At which strain along [111] under uniaxial stress does the density of CoSe2 (Pa-3) reach 7.27 g/cm³, within 0.01 g/cm³? We answer this with PET-MAD-S 1.6 calculations in UPET. The calculations can be run at -1, 0, +1 and +2 % and at no other settings.

The search begins at 0 %, with a result of 7.33 g/cm³. The current result is too high, and stretching a crystal usually lowers its density. The search therefore moves to +1 % and obtains 7.30 g/cm³. A straight line through the last two runs reaches the target at about +2.0 %. The nearest available setting is +2 %, which gives 7.27 g/cm³. The result lies within the tolerance, and the search ends after three runs.